**Which pressure gives LiBr (rock salt) the minimum direct gap we want?**

For LiBr (rock salt), which pressure gives a minimum direct gap of 4.916 eV, within 0.020 eV? I find out by running PBEsol calculations in Elk 10.4.9. For the structures themselves I relied on a prior relaxation with r2SCAN. Runs are available at 0, 0.5, 1 and 1.5 GPa and at no other setting.

The first calculation is at 1.5 GPa. It gives 5.077 eV. Too high on the first run, at a setting that cannot be pushed further: so the remaining candidates all lie on one side. The next run uses 0.5 GPa and gives 4.950 eV. I fit a straight line to the last two runs and read off about 0.23 GPa. The run at 0 GPa, the nearest available setting, gives 4.872 eV. No setting reaches the target within the tolerance. The neighbouring settings 0 GPa and 0.5 GPa give results on either side of 4.916 eV, but neither is close enough. The closest is 0.5 GPa, with 4.950 eV. A straight line between the two results reaches 4.916 eV at about 0.28 GPa.

The table below lists all the runs I have just described, in the order in which I made them.

```
pressure (GPa)  minimum direct gap (eV)
1.5                               5.077
0.5                               4.950
0                                 4.872
```